To find which of 12 films that contain magnesium comes within 0.1 eV of an ionisation energy of 7.5 eV, I ran PBEsol in GPAW for one candidate at a time. Previous calculations provide the band gap for all candidates, as follows:

```json
[
  {"candidate": "Ca3Mg2Cl10(001)", "crystal structure": "–", "film": "10 Å, Mg at the surface", "band gap (eV)": 4.947},
  {"candidate": "Mg3ZnCd2Te6(010)", "crystal structure": "Cm", "film": "6.8 Å", "band gap (eV)": 1.885},
  {"candidate": "NaMgAs(001)", "crystal structure": "P4/nmm", "film": "14.2 Å", "band gap (eV)": 1.008},
  {"candidate": "MgSnN2(11-20)", "crystal structure": "R3m", "film": "5.1 Å", "band gap (eV)": 0.163},
  {"candidate": "MgCdSe2(110)", "crystal structure": "Pmn2_1", "film": "7.6 Å", "band gap (eV)": 1.088},
  {"candidate": "MgS(110)", "crystal structure": "rock salt", "film": "11.0 Å", "band gap (eV)": 1.759},
  {"candidate": "MgPbO2(100)", "crystal structure": "P4/nmm", "film": "8.0 Å", "band gap (eV)": 1.778},
  {"candidate": "MgZnS2(001)", "crystal structure": "–", "film": "10 Å, Zn at the surface", "band gap (eV)": 0.377},
  {"candidate": "Mg2SiSnN4(100)", "crystal structure": "I-4", "film": "11.8 Å", "band gap (eV)": 0.193},
  {"candidate": "MgZnSeS(11-20)", "crystal structure": "P3m1", "film": "6.0 Å", "band gap (eV)": 2.712},
  {"candidate": "MgCd2S3(100)", "crystal structure": "Pmn2_1", "film": "4.1 Å", "band gap (eV)": 2.492},
  {"candidate": "CaLi4MgSi2(11-20)", "crystal structure": "R3m", "film": "4.5 Å", "band gap (eV)": 0.155}
]
```

Earlier results for films that contain magnesium point to a rule that holds for most of them: a larger band gap goes with a higher ionisation energy. The candidates were picked on that basis.

I started with MgCdSe2(110). Its ionisation energy comes out as 5.6 eV. Too low. I moved to a larger band gap with MgZnSeS(11-20) (2.712 eV), which gives 6.1 eV. Below the target. Ca3Mg2Cl10(001) has a larger band gap, 4.947 eV, and gives 7.5 eV. That meets the target of 7.5 eV, and the search stops after three runs.